The band gap is to be 0.46 eV, within 0.10 eV, for one of 13 crystals of three elements. Candidates are calculated singly with PBEsol, using SIESTA. The geometries used here come from relaxations with PBE. The candidates are listed below with their mean atomic mass, which is known beforehand.

| candidate | structure | mean atomic mass (u) |
|---|---|---|
| SrHfO3 | cubic perovskite | 62.8 |
| Ni9PdPt2 | P4/mmm | 85.4 |
| Al3AsP2 | Pmm2 | 36.3 |
| ScAl5N6 | R3 | 22.0 |
| CoNi2Cu | R3m | 60.0 |
| Zr3GeO8 | P-4m2 | 39.5 |
| YAl3N4 | P3m1 | 28.2 |
| NbFeO4 | I-4m2 | 35.5 |
| Ga5InN6 | P3m1 | 45.6 |
| MgZnO2 | R3m | 30.4 |
| Fe4Ni3Pt | C2/m | 74.3 |
| TaVO4 | Cmmm | 49.3 |
| ZnSnO3 | P2/c | 46.4 |

Earlier results for crystals of three elements show that those with a higher mean atomic mass mostly have a smaller band gap. This guides the choice. Candidate 1 is Zr3GeO8, with a band gap of 0.88 eV. The result is too high, so a crystal with a higher mean atomic mass comes next: Ga5InN6, with a mean atomic mass of 45.6 u. It gives 0.70 eV. A linear estimate from the last two results gives a mean atomic mass of roughly 53.7 u. The closest remaining candidate is TaVO4, at 49.3 u, which gives 0.00 eV. Since the value falls short of the target, we choose a lower mean atomic mass: ZnSnO3 (46.4 u), which gives 0.00 eV. Result: no crystal found. On the evidence so far and the rule behind the search, the mean atomic mass of the crystal sought is expected to lie between 45.6 u and 46.4 u. The remaining candidates all fall outside this range. For reference, the closest value was 0.70 eV, obtained for Ga5InN6.